At which biaxial strain in the (001) plane does the volume per atom of Ga2CuAgSe4 (I-4) reach 23.03 Å³, within 0.03 Å³? Calculations with PET-MAD-S 1.6 in UPET 0.3.1 answer this. Runs could be performed at -2, -1, 0, +1 and +2 % and at no other settings.

Starting at 0 %, the value obtained is 23.35 Å³. Here the value was too high, and stretching a crystal usually gives it more volume. The next setting chosen on that basis was −1 %, giving 23.20 Å³.

By a linear estimate from the last two runs, the target lies at about −2.1 %. At −2 %, the nearest setting available, the value is 23.03 Å³. The result falls within the tolerance, which concluded the search.

Listed below, in order of execution, are all the runs discussed so far.

```
strain (%)  volume per atom (Å³)
0                          23.35
−1                         23.20
−2                         23.03
```